Tuning the band gap of RbKHgO2 (I4mm) by strain along [001] under uniaxial stress

At which strain along [001] under uniaxial stress does the band gap of RbKHgO2 (I4mm) reach 1.962 eV, within 0.008 eV? PBE calculations in VASP are used to find out. Only -2.4, -1.2, 0, +1.2 and +2.4 % can be used as settings for the runs.

Starting from -2.4 % gives 2.124 eV. Too high a value from the first run, made at the outermost setting, leaves one side to search. Running 0 % next yields 2.041 eV. By a linear estimate, the target lies at about +2.3 %. The next run uses +2.4 %, the nearest available, and gives 1.960 eV. With 1.960 eV at +2.4 %, the target of 1.962 eV is reached in three runs.